**Searching crystals that contain lithium for a target longitudinal speed of sound**

The aim was to find, among 12 crystals that contain lithium, a crystal with a longitudinal speed of sound of 2.79 km/s within 0.20 km/s. Calculations used MACE-MPA-0 in MACE 0.3.16, one candidate after another.

For each candidate, the mean nearest-neighbour distance is known from earlier calculations, as shown in the following table.

```
candidate,structure,mean nearest-neighbour distance (Å)
Li2SnN2,P-3m1,2.12
NaLi3Cu4O4,Imm2,1.93
Li2LaCd,Heusler,3.12
LiAlPtSn,F-43m,2.78
Li2Ag,R3m,2.81
CaLi2Si,Pm-3m,2.73
LiNiSn2,P-3m1,2.65
Li4HgP2,R-3m,2.51
BaLi2O2,I4_1/amd,2.00
Li4Al3GaO8,C2,1.83
Li2TaAsO6,P4/m,1.98
Li3Ni2SbO6,C2/c,2.01
```

For crystals that contain lithium, earlier results show that the longitudinal speed of sound is mostly lower where the mean nearest-neighbour distance is larger. The search made use of this.

BaLi2O2 was calculated first. It gives 4.93 km/s.

The result exceeds the target. LiNiSn2, with its larger mean nearest-neighbour distance of 2.65 Å, gives 3.26 km/s.

A straight line through the last two results puts the target at a mean nearest-neighbour distance of about 2.83 Å. Of the remaining candidates, Li2Ag comes nearest (2.81 Å). It gives 3.33 km/s.

With Li2Ag, the value moved away from the target. The mean nearest-neighbour distance is therefore not all that matters, and we continued the search. To lower the result, we chose Li2LaCd, whose mean nearest-neighbour distance is larger (3.12 Å). This gives 2.73 km/s.

It is therefore the crystal we were looking for. The search took four runs.